Setting the band gap of KLaCl4 (R-3m) by share of Cl replaced by Br

For KLaCl4 (R-3m), I searched for the share of Cl replaced by Br that gives a band gap of 3.65 eV, within 0.04 eV. The runs used PBE in GPAW. The runs are limited to 0, 25, 50, 75 and 100 %.

At 0 %, the first result is 4.01 eV. My first run sat at the very end of the available settings. Its value came out too high. So the search can only move in one direction. I ran 50 % next. The result is 3.62 eV. That result meets the target within the tolerance. No further runs are needed. By interpolation between the runs, 3.65 eV falls at about 46.2 %.